Here the task is to pick, out of 9 bismuth-doped crystals, one whose substitution energy is 6.17 eV, within 0.20 eV. Each candidate is run separately with PBEsol in VASP.

The table below lists the distance to the site's neighbours of each candidate, as known from earlier calculations.

<table>
<tr><th>candidate</th><th>crystal structure</th><th>defect</th><th>mean distance to neighbours (Å)</th></tr>
<tr><td>Si7Ge</td><td>P3m1</td><td>Bi-doped, cell of 32 atoms</td><td>2.62</td></tr>
<tr><td>LaY2AlO6</td><td>R3</td><td>Bi-doped, cell of 30 atoms</td><td>2.37</td></tr>
<tr><td>HfNbO4</td><td>P-4m2</td><td>Bi-doped, cell of 24 atoms</td><td>2.41</td></tr>
<tr><td>CaMgSi2O6</td><td>C2/c</td><td>Bi-doped, cell of 40 atoms</td><td>2.40</td></tr>
<tr><td>VO2</td><td>P4_2/mnm</td><td>Bi-doped, cell of 24 atoms</td><td>2.23</td></tr>
<tr><td>Nb2CN</td><td>P-3m1</td><td>Bi-doped, +2% biaxial strain in the (0001) plane, cell of 36 atoms</td><td>2.42</td></tr>
<tr><td>TiZn2O4</td><td>P4_322</td><td>Bi-doped, cell of 28 atoms</td><td>2.21</td></tr>
<tr><td>Mg3Cu2As2Te</td><td>P4/mmm</td><td>Bi-doped, cell of 32 atoms</td><td>2.82</td></tr>
<tr><td>BeCd2Te3</td><td>P3m1</td><td>Bi-doped, cell of 24 atoms</td><td>2.66</td></tr>
</table>

The choice is guided by a trend seen in earlier results for bismuth-doped crystals: a larger distance to the site's neighbours mostly goes with a lower substitution energy. I began with Bi-doped BeCd2Te3 and got a substitution energy of 1.74 eV. The value falls short, so the choice falls on Bi-doped LaY2AlO6, which has a smaller distance to the site's neighbours of 2.37 Å. It gives 6.09 eV. With that, the search is over, since this crystal meets the target within tolerance.